Our task is to locate the strain along [100] under uniaxial stress that brings the transverse strain of W3MoO12 (Pmmm) to -0.040 %, within 0.007 %, by means of CHGNet 0.3.0 calculations in the chgnet package. The admissible settings for a run are -1, -0.5, +0.5 and +1 %. No other values can be treated.

Starting at -0.5 %, we obtain 0.035 %. We know from physics that a crystal that is stretched in one direction usually shrinks across it. With the present value too high, the appropriate next setting is +0.5 %, and the calculation there gives -0.037 %. The result is within the tolerance, so the target of -0.040 % is met and no further runs are needed.